Finding the pressure that gives Mg2Si (antifluorite) a desired density

Suppose we need the density of Mg2Si (antifluorite) to be 2.09 g/cm³, within 0.01 g/cm³. Calculations with PBE in CP2K 2026.2 tell us which pressure achieves this. Calculations are available only at the following settings: 0, 1.5, 3, 4.5 and 6 GPa.

The search opens with a run at 0 GPa, which gives 1.98 g/cm³. The value so far is too low. Since pressure raises the density, the next setting to try is 3 GPa, which gives 2.08 g/cm³. With 2.08 g/cm³ at 3 GPa, the target of 2.09 g/cm³ is met, and the search ends after two runs.